Solution sheet: volume per atom of crystals that contain lutetium

Task: among 8 crystals that contain lutetium, find one with a volume per atom of 13.1 Å³, within 0.3 Å³. Each candidate is calculated in turn with CHGNet 0.3.0 in the chgnet package.

The mean atomic mass of each candidate is already known:

\begin{tabular}{lrr}
\hline
candidate & structure & mean atomic mass (u) \\
\hline
LuVPb2O6 & P4/mmm & 73.63 \\
LaLuAl2O6 & I-42m & 46.38 \\
LuPb2AsO6 & P4/mmm & 76.03 \\
LuZn & CsCl type & 120.17 \\
La2LuAlO6 & P4/mmm & 57.58 \\
LuInAu2 & Heusler & 170.93 \\
LuTaPb2O6 & P4/mmm & 86.63 \\
LuNbPb2O6 & P4/mmm & 77.83 \\
\hline
\end{tabular}

Earlier results for crystals that contain lutetium show that a higher mean atomic mass mostly goes with a larger volume per atom. We use this to choose.

First candidate: LaLuAl2O6. Result: 10.6 Å³. That is too low. So a crystal with a higher mean atomic mass is next: LuVPb2O6, with 73.63 u. It gives 13.9 Å³. Too high. Next is La2LuAlO6, whose mean atomic mass is lower (57.58 u). The result is 13.1 Å³. The result meets 13.1 Å³. This is the crystal we sought, found after three runs.